The question was at which thickness of a hydrogen-capped film with (001) faces the band gap of Si (diamond) comes to 1.387 eV, within 0.050 eV. I answered it by calculations with HSE06@PBE in GPAW. All structures had first been relaxed with PBEsol, and the calculations were made on those. Runs are possible only at the following settings: 5.4, 10.9, 16.3 and 21.8 Å.

The first run, at 16.3 Å, gave 1.522 eV. Since the value was too high and the direction was not yet known, I made a second run at 5.4 Å, obtaining 2.723 eV. Since the last step led away from the target, I went to the other side, to 21.8 Å, obtaining 1.397 eV. As this is within the tolerance, no further runs were needed. The search took three runs in total.